We looked for a crystal among 11 crystals of three elements whose effective electron mass is 0.97 mₑ, within 0.05 mₑ, calculating one candidate at a time using RPBE in GPAW 26.7.0. Be aware that the structures were not relaxed with the same method. The relaxation was done earlier with PBEsol. For reference, here is the minimum direct gap of every candidate, taken from previous calculations.

| candidate | minimum direct gap (eV) |
|---|---|
| LaPS4 (I-4) | 2.1 |
| GaBiO3 (P6_3/mmc) | 1.9 |
| ZrGeO4 (Pc) | 3.7 |
| ZrHfO4 (Pc) | 4.0 |
| LiSbS2 (R-3m) | 1.0 |
| HfGeO4 (P-42_1m) | 2.7 |
| InAlSb2 (P3m1) | 0.6 |
| InPS4 (I-4) | 2.6 |
| CrIn2O6 (P-31m) | 0.7 |
| TiPb3O6 (P4/mmm) | 0.9 |
| LuGaO3 (Imm2) | 3.4 |

For crystals of three elements, previous calculations suggest a simple rule: where the minimum direct gap is larger, the effective electron mass is mostly larger. The next candidate is picked accordingly. The first candidate is LiSbS2, whose effective electron mass comes out at 0.29 mₑ. Since the value is too low, the next candidate should have a larger minimum direct gap. That is HfGeO4, at 2.7 eV, and it yields 0.45 mₑ. The result lies below the target. We therefore moved to a larger minimum direct gap and tried ZrHfO4 (4.0 eV), which gives 1.44 mₑ. Drawing a straight line through the two most recent results gives a minimum direct gap of roughly 3.4 eV. Among those left, LuGaO3 (3.4 eV) is nearest, and its result is 0.33 mₑ. A linear estimate from the last two results points to a minimum direct gap near 3.7 eV. The closest remaining candidate is ZrGeO4, at 3.7 eV, which yields 0.97 mₑ. The search is finished: this is the crystal that was sought, found after five runs.